We looked for a crystal among 11 crystals of space group Cm that contain sulfur whose bulk modulus is 45 GPa, within 1 GPa, calculating one candidate at a time using PBEsol in the unnamed code. The table lists the mean nearest-neighbour distance of the candidates, as obtained in earlier calculations.

| candidate | mean nearest-neighbour distance (Å) |
|---|---|
| NaYSeS | 2.792 |
| Mg4Zn2Te3S3 | 2.464 |
| Sn3Pb3TeSe2S3 | 2.897 |
| Zn2SeS | 2.349 |
| Cu2HgGeTeSeS2 | 2.370 |
| Na3Y3Se5S | 2.835 |
| Cu2HgSnTeSeS2 | 2.397 |
| GaCdCuS3 | 2.303 |
| Cd6SeS5 | 2.529 |
| Mg2ZnHgTeS3 | 2.424 |
| Cu2HgSiTeSeS2 | 2.312 |

Among crystals of space group Cm that contain sulfur, a larger mean nearest-neighbour distance has mostly gone with a lower bulk modulus in earlier results, and the search uses this.

Starting with Cd6SeS5, the calculated bulk modulus is 60 GPa. Above the target, so the search turns to a larger mean nearest-neighbour distance. For Na3Y3Se5S, with a mean nearest-neighbour distance of 2.835 Å, the result is 42 GPa. A straight-line estimate through the last two results lands at a mean nearest-neighbour distance of about 2.784 Å. Since NaYSeS, at 2.792 Å, is closest among the rest, it was run next and gave 44 GPa. That settles it. This crystal is the one looked for, after three runs in total.